**Finding the pressure at which ScAuH2F2 (R3m) attains a chosen density**

At what pressure does ScAuH2F2 (R3m) reach a density of 6.27 g/cm³, within 0.03 g/cm³? I addressed this with a series of vdW-DF-cx calculations in SIESTA 5.4.2. Calculations can be carried out only at the following settings: 0, 1.5, 3 and 4.5 GPa.

I started the search at 0 GPa, which gave 5.85 g/cm³.

The value obtained so far was too low. Since pressure raises the density, I chose 3 GPa as the next setting, which gave 6.28 g/cm³. This lies within the tolerance around the target of 6.27 g/cm³, so I ended the search after two runs.